A crystal with a chosen elastic constant C33 from among crystals of space group I-4m2

Among 13 crystals of space group I-4m2, we look for one whose elastic constant C33 comes to 95.21 GPa within 3.00 GPa, calculating the elastic constant C33 with PET-OMAD-S in UPET for one candidate after another. For each of the candidates, the mean nearest-neighbour distance has been determined in previous calculations. The values are as follows.

| candidate | mean nearest-neighbour distance (Å) |
|---|---|
| AlGa2As2N | 2.245 |
| AlIn4P5 | 2.495 |
| BaMgAl3 | 2.874 |
| ZnCd2Te3 | 2.729 |
| La3Si2N3O4 | 2.118 |
| AlIn2AsN2 | 2.146 |
| AlGa2Sb3 | 2.650 |
| MgZn2Te3 | 2.663 |
| AlIn2As3 | 2.553 |
| Si2GeSnC2 | 2.064 |
| Zn3TeS2 | 2.391 |
| MgHg2S3 | 2.494 |
| ScSnSe2I | 2.733 |

Earlier results for crystals of space group I-4m2 show that those with a larger mean nearest-neighbour distance mostly have a lower elastic constant C33. This guides the choice among the candidates.

We begin with ScSnSe2I, for which the calculation gives 76.64 GPa. To raise the result, a crystal with a smaller mean nearest-neighbour distance is chosen, namely AlGa2Sb3 at 2.650 Å, and it yields 72.71 GPa. That AlGa2Sb3 moves the result away from the target runs against the rule of thumb and indicates that more than the mean nearest-neighbour distance is involved. The search continues from here. Since the result falls short of the target, we turn to a smaller mean nearest-neighbour distance and take AlIn4P5, with 2.495 Å, which gives 94.74 GPa. With this value inside the tolerance, the crystal in question has been found.